The target is a Fermi velocity of 8.779 ×10⁵ m/s for MgB2 (P6/mmm), within 0.003 ×10⁵ m/s. To find the strain along [1-100] under uniaxial stress that gives it, runs with r2SCAN in the unnamed code were made. Runs are restricted to 0, +1.5, +3 and +4.5 %, and no intermediate settings can be computed.

The search begins at 0 %, which gives 8.737 ×10⁵ m/s.

A value that is too low, from a first run at an extreme setting, leaves settings on one side only. Next in line was +3 %, which gave 8.779 ×10⁵ m/s.

Since the result falls within the tolerance of the target, the search ends.